Screening of crystals of space group P4/nmm for a chosen maximum atomic spin moment

This section looks among 13 crystals of space group P4/nmm for one whose maximum atomic spin moment lies within 0.300 μB of 3.666 μB. Each candidate was calculated in turn with r2SCAN in the unnamed plane-wave code. For each candidate, the mean nearest-neighbour distance was already available from earlier calculations. These values are as follows.

```
candidate,mean nearest-neighbour distance (Å)
LaMnAsO,2.4651
SmClO,2.5709
ZrRuN,2.1269
NaGdInHg,3.1769
VAu,2.6693
TbCuAs2,2.6731
NbNiGe2,2.5143
CrWPO,2.2045
Sr2FeCuSO3,2.1944
ThCo2Ge2,2.5308
CrWAsO,2.2663
NaEuInHg,3.2727
LaMnSbO,2.5683
```

Earlier results show a tendency among crystals of space group P4/nmm: a larger mean nearest-neighbour distance mostly goes with a larger maximum atomic spin moment. This served as a guide for the choice.

A first calculation for CrWAsO gave 2.828 μB. This is too low, so I turned to a crystal with a larger mean nearest-neighbour distance: LaMnAsO, whose mean nearest-neighbour distance is 2.4651 Å. It gave 3.907 μB. That places the crystal within the tolerance, and the search among the candidates ended there.